Given 14 films with (100) faces, we look for one whose work function equals 4.82 eV within 0.06 eV, calculating candidates one by one with PBE in VASP.

Earlier calculations give the following values of mean nearest-neighbour distance for the candidates.

| candidate | crystal structure | film | mean nearest-neighbour distance (Å) |
|---|---|---|---|
| ScAg2(100) | I4/mmm | 5.4 Å | 2.89 |
| SrSi(100) | Cmcm | 7.2 Å | 2.86 |
| FeNi3(100) | Pmmn | 4.1 Å | 2.43 |
| CuAg2Sn(100) | Pmn2_1 | 9.5 Å | 2.82 |
| Y3Al2(100) | P4_2/mnm | 16.5 Å | 2.99 |
| ZrGa3(100) | I4/mmm | 5.9 Å | 2.76 |
| CoNiSi4(100) | Pmmn | 5.7 Å | 2.31 |
| AlNiCu(100) | Imm2 | 6.8 Å | 2.47 |
| HfW(100) | Cmmm | 10.0 Å | 2.77 |
| YNi2B2C(100) | I4/mmm | 7.1 Å | 1.83 |
| TiCu(100) | P4/nmm | 4.7 Å | 2.59 |
| FeNi2(100) | I4/mmm | 3.8 Å | 2.38 |
| CoNiRuSi6(100) | Imm2 | 7.6 Å | 2.33 |
| Fe2As(100) | P4/nmm | 5.5 Å | 2.44 |

Earlier results for films with (100) faces show that those with a larger mean nearest-neighbour distance mostly have a smaller work function. This guides the choice of the next candidate. For FeNi2(100), the first candidate, the calculation gives 4.31 eV. The result is below target, so a smaller mean nearest-neighbour distance is called for. CoNiSi4(100) has 2.31 Å and comes out at 4.90 eV. Linear estimate from the last two points: a mean nearest-neighbour distance of about 2.32 Å. The closest remaining candidate is CoNiRuSi6(100), at 2.33 Å, which gives 4.84 eV. This crystal is the one sought, and the search ends.